The exercise asked which of 8 crystals that contain niobium had a degree of spin polarisation near the Fermi level of 23 %, within 1 %. The degree of spin polarisation near the Fermi level was calculated with LDA in GPAW, one candidate at a time. For every candidate, the mean atomic mass had been known beforehand. The table below gave it.

| candidate | structure | mean atomic mass (u) |
|---|---|---|
| NbCoNiIr | Pmmm | 100.69 |
| HfTiNbO6 | P3m1 | 46.14 |
| NbVTeS3 | P3m1 | 61.27 |
| TaNbCrC3 | P3m1 | 60.31 |
| NbCo2Pt | Heusler | 101.46 |
| TaNbCrC3 | I4mm | 60.31 |
| NbAlCo2 | Heusler | 59.44 |
| NbAlCo6 | P4/mmm | 59.19 |

Among crystals that contain niobium, earlier results showed that the degree of spin polarisation near the Fermi level was mostly lower where the mean atomic mass was higher. The search followed this trend. We began with NbCoNiIr and obtained 20 %. The value lay below the target, so the search moved to a lower mean atomic mass. For NbVTeS3, with 61.27 u, the calculation gave 1 %. Contrary to the rule of thumb, the value for NbVTeS3 lay further from the target, which showed that mean atomic mass alone did not decide the outcome. We continued. Since the value was below the target, the search moved to a lower mean atomic mass with HfTiNbO6, at 46.14 u, which gave 79 %. A straight line through the last two results put the target at a mean atomic mass of about 57.00 u. Of the remaining candidates, NbAlCo6 came nearest, at 59.19 u, and gave 23 %. The value was close enough to 23 %, and the search stopped with this crystal.